**Worked solution: matching the mean nearest-neighbour distance of Ga7InTe3Se5 (P3m1) by choice of biaxial strain in the (0001) plane**

Problem: at which biaxial strain in the (0001) plane does the mean nearest-neighbour distance of Ga7InTe3Se5 (P3m1) reach 2.502 Å, within 0.002 Å? I answer this with r2SCAN+D3(BJ) calculations in VASP. Runs are only possible at -3, -1.5, 0, +1.5 and +3 %.

I start at 0 %, which gives 2.512 Å.

With the value too high, I use the fact that stretching a crystal usually moves its atoms apart and pick -1.5 % next. This gives 2.502 Å. That is close enough to the target of 2.502 Å, and I stop.